At which pressure does the lattice parameter c of Ga3InBiAs3 (Amm2) reach 11.763 Å, within 0.010 Å? We answer this with PBEsol calculations in VASP. The available settings are 0, 1, 2, 3 and 4 GPa. No other settings can be run.

The first run, at 0 GPa, gives 11.890 Å. The current result is too high. It is known that pressure usually shortens the lattice parameters. This points to 1 GPa, which gives 11.824 Å.

From a straight line through the last two points, the target lies at about 1.9 GPa. The run at 2 GPa gives 11.764 Å. That is close enough to 11.763 Å. No further runs are needed.